The aim is an elastic constant C44 of 181.9 GPa for YB2 (P6/mmm), within 1.0 GPa. The share of Y replaced by Sc required is searched for with PBEsol in VASP 6.6.1. Calculations are available for 0, 25, 75 and 100 % only.

At 25 %, the first run yields 171.8 GPa.

With the value too low and only one run available, the direction is unknown. A second run is therefore made at 100 %, giving 194.4 GPa.

A linear estimate from the last two runs places the target at about 59 %, so the nearest available setting, 75 %, is used. It gives 181.6 GPa.

The target of 181.9 GPa is met within the tolerance, and the search is stopped.

The table below gives every run in the order performed.

| share replaced (%) | C44 (GPa) |
|---|---|
| 25 | 171.8 |
| 100 | 194.4 |
| 75 | 181.6 |